At what biaxial strain in the (001) plane is the effective hole mass of W2Mo2SeS7 (Pm) equal to 0.854 mₑ, within 0.007 mₑ? PBE+D3(BJ) calculations in VASP give the answer. Calculations can be done at -2.4, -1.6, -0.8 and 0 % and at no other setting.

First run: 0 %, result 0.722 mₑ. Starting at the extreme setting left a value that is too low. Every remaining setting lies on one side. The next run uses -0.8 % and gives 0.761 mₑ. By a straight line through the last two points, the target lies at about -2.71 %. -2.4 % is the nearest setting and gives 0.859 mₑ. That result is close enough to 0.854 mₑ. The search stops after three runs.